Screening crystals that contain cadmium for a target Grüneisen parameter

Target: a Grüneisen parameter of 0.74, within 0.08. Candidates: 11 crystals that contain cadmium. Method: PBEsol in VASP, one candidate at a time. The table lists the shear modulus of each candidate from earlier calculations.

```json
[
  {"candidate": "MgCd2Te3 (I-4m2)", "shear modulus (GPa)": 13.2},
  {"candidate": "Cd3SnTe4 (P4/mmm)", "shear modulus (GPa)": 24.1},
  {"candidate": "MgCdSe2 (R-3m)", "shear modulus (GPa)": 36.4},
  {"candidate": "Cd3HgSe4 (P-43m)", "shear modulus (GPa)": 15.1},
  {"candidate": "Cd4TeSe3 (P-43m)", "shear modulus (GPa)": 14.7},
  {"candidate": "Hf2Cd (I4/mmm)", "shear modulus (GPa)": 46.5},
  {"candidate": "ZnCdTe2 (R3m)", "shear modulus (GPa)": 17.8},
  {"candidate": "Cd2TeSe (Cm)", "shear modulus (GPa)": 13.9},
  {"candidate": "SrCaCd4P4 (C2/m)", "shear modulus (GPa)": 37.3},
  {"candidate": "CdAu (Pmma)", "shear modulus (GPa)": 22.4},
  {"candidate": "Zn2CdSe2S (I-4m2)", "shear modulus (GPa)": 23.9}
]
```

In earlier results for crystals that contain cadmium, the shear modulus and the Grüneisen parameter mostly rise together. A higher shear modulus points to a larger Grüneisen parameter. This guides the search.

1. The search begins with Cd2TeSe, which gives 0.36.
2. The result is below the target. Next is ZnCdTe2, whose shear modulus is higher, at 17.8 GPa. It gives 0.76.

This is the crystal the search looked for.